Search over biaxial strain in the (110) plane for a given density of MgF2 (rutile)

The question is which biaxial strain in the (110) plane brings the density of MgF2 (rutile) to 2.99 g/cm³, with a tolerance of 0.01 g/cm³. It is answered with PBEsol calculations in the unnamed plane-wave code. The available settings are limited to 0, +1, +2 and +3 %.

The initial run is at +2 %. It gives 3.04 g/cm³.

The last result is too high. Given that stretching a crystal usually lowers its density, the search moves to +3 %. This setting yields 2.99 g/cm³.

The result lies close enough to the target of 2.99 g/cm³, so no further run is needed.